Using VASP with LDA, we look for the biaxial strain in the (0001) plane at which the mean nearest-neighbour distance of Ti3CN2 (P-3m1) comes to 2.1117 Å, to within 0.0007 Å. At settings other than 0, +0.5, +1 and +1.5 %, no runs can be done.

At +1 %, the first run gives 2.1067 Å. The value so far is too low. Since stretching a crystal usually moves its atoms apart, the next run moves to +1.5 %, which gives 2.1112 Å. The target of 2.1117 Å is met within the tolerance, and the search is complete after two runs.